We wish to identify which of 12 crystals of space group P2/m that contain oxygen comes within 9 cm⁻¹ of a maximum zone-centre phonon frequency without LO shift of 525 cm⁻¹. Each candidate is calculated separately in SevenNet with SevenNet-0. The table below lists the bulk modulus of each candidate, as known from earlier calculations.

| candidate | bulk modulus (GPa) |
|---|---|
| Si2GeSnO8 | 243 |
| TaNb3O8 | 198 |
| Mg3HgO4 | 146 |
| WGe2SnO8 | 205 |
| Hf2TiVO8 | 218 |
| Li2VAlO4 | 99 |
| Li2VGaO4 | 106 |
| Li2VInO4 | 99 |
| TiIr3O8 | 241 |
| Hf2GeSnO8 | 191 |
| ZrNb3O8 | 203 |
| TiV3O8 | 223 |

Within crystals of space group P2/m that contain oxygen, earlier results show that the maximum zone-centre phonon frequency without LO shift is mostly higher when the bulk modulus is higher. This observation guides the choice that follows. For the first run we choose TiV3O8, and obtain 703 cm⁻¹. The result lies above the target. We therefore turn to Mg3HgO4, which has a lower bulk modulus of 146 GPa, and obtain 568 cm⁻¹. From a straight line through the last two results we estimate a bulk modulus of about 121 GPa. The best match among the remaining crystals is Li2VGaO4 (106 GPa), for which we find 531 cm⁻¹. Its value matches the target of 525 cm⁻¹ within the tolerance, so this crystal is the one we sought.